# Matching a target mean nearest-neighbour distance among crystals of four elements

We search 8 crystals of four elements for one with a mean nearest-neighbour distance of 2.67 Å within 0.03 Å, calculating the mean nearest-neighbour distance with PBEsol in VASP for one candidate at a time. The table below lists the mean atomic mass of each candidate, which is known beforehand.

```
candidate,mean atomic mass (u)
Sc3AlFe2O9 (Cmmm),28
AlIn4Sb3P2 (R3m),91
MgZn3Ge2O8 (R-3m),35
Li2LuBiS4 (C2/m),66
Al3Ga3Sb2P4 (Cm),55
Nd2FeCoO6 (P4/mmm),50
Ga4Te2SeS (Cm),81
Hf2TaNbN4 (P3m1),86
```

The choice follows a trend from earlier results for crystals of four elements: those with a higher mean atomic mass mostly show a larger mean nearest-neighbour distance.

1. We start with MgZn3Ge2O8, whose mean nearest-neighbour distance comes out at 1.88 Å.
2. The value falls short of the target, and we choose AlIn4Sb3P2, whose mean atomic mass is higher at 91 u. It gives 2.65 Å.

The result identifies this crystal as the one sought.